**Screening crystals of three elements for a target volume per atom**

We sought, among 12 crystals of three elements, a crystal with a volume per atom of 24.6 Å³ to within 0.8 Å³. Candidates were calculated one after another with rev-vdW-DF2 using VASP.

Below, each candidate is listed together with its known mean atomic mass.

```
candidate          mean atomic mass (u)
ZnPbS2 (Cm)                        84.2
Bi6Te7Se2 (C2/m)                  153.7
MoTeSe (Imm2)                     100.8
Sb2AsO2 (C2/m)                     70.1
SnPbF4 (C222_1)                    67.0
ZnSnTe2 (Pmn2_1)                  109.8
CrSiS3 (R-3)                       35.3
Ge3SnSe4 (P2_1/m)                  81.6
MgGeO3 (P4mm)                      29.0
Si2H2O3 (R-3)                      15.2
NbMoTe4 (P-6m2)                   116.5
WSbCl (P-6m2)                     113.7
```

Earlier results for crystals of three elements show that those with a higher mean atomic mass mostly have a larger volume per atom. This trend was used to guide the choice among the candidates. For ZnSnTe2, the first candidate, the calculation yields 32.9 Å³. With the value above the target, the search moved to SnPbF4, a crystal with a lower mean atomic mass (67.0 u), which gives 17.7 Å³. Linear estimation from the two most recent results points to a mean atomic mass of about 86.4 u. Among the remaining crystals, ZnPbS2, with 84.2 u, is closest and gave 24.7 Å³. With the tolerance met, this crystal is identified as the one sought.